**Volume per atom of Al2SbAs (P3m1) as a function of share of As replaced by P**

The task: find the share of As replaced by P at which the volume per atom of Al2SbAs (P3m1) comes to 25.688 Å³, within 0.080 Å³. The runs use PBE in the unnamed plane-wave code. Only a limited set of settings is available. It consists of 0, 33.3, 66.7 and 100 %.

The first run, at 0 %, gives 26.716 Å³. The first run used the setting at one end of the range. Its result was too high. Only settings on one side remain, so 33.3 % comes next. It gives 26.195 Å³. By a straight line through the last two points, the target lies at about 66 %. The run at 66.7 %, the nearest setting, gives 25.685 Å³. It meets the tolerance. In total the search took three runs.